We want to find the strain along [0001] under uniaxial stress at which ZnS (R3m) has a band gap of 1.918 eV, to within 0.010 eV, using LDA in CP2K. The crystal structures used here had been relaxed beforehand with PBEsol. The settings open to us are -1, 0, +1 and +2 %, and no runs are possible in between.

Starting from 0 %, the result is 1.950 eV. The value is too high, and one run cannot show which direction helps, so we add a run at +2 %, giving 1.839 eV. The linear estimate from the last two runs is about +0.6 %. The closest setting we can use is +1 %, which yields 1.898 eV. No available setting gives a result within the tolerance. The target, 1.918 eV, falls between what 0 % and +1 % produce, and these two are neighbours in the range. Of them, +1 % comes closest at 1.898 eV. Interpolating linearly between the two results puts the target at roughly +0.6 %.